## Tuning the in-plane stress of Zr4Co7Ge6 (Im-3m) by biaxial strain in the (001) plane

At which biaxial strain in the (001) plane does the in-plane stress of Zr4Co7Ge6 (Im-3m) come to 4.432 GPa, to within 0.500 GPa? This question is addressed through PET-OMat-S calculations carried out in UPET 0.3.1. The available settings are limited to -1.6, -0.8, +0.8 and +1.6 %, and calculations at intermediate values are not possible.

The initial run was made at -0.8 % and produced -2.538 GPa.
Because more stretching needs more tensile stress, a value that is too low indicates which side of the range to pursue. The run at +1.6 % was chosen on that basis and yields 4.468 GPa.
This value agrees with the target of 4.432 GPa within the tolerance, and the search ends here.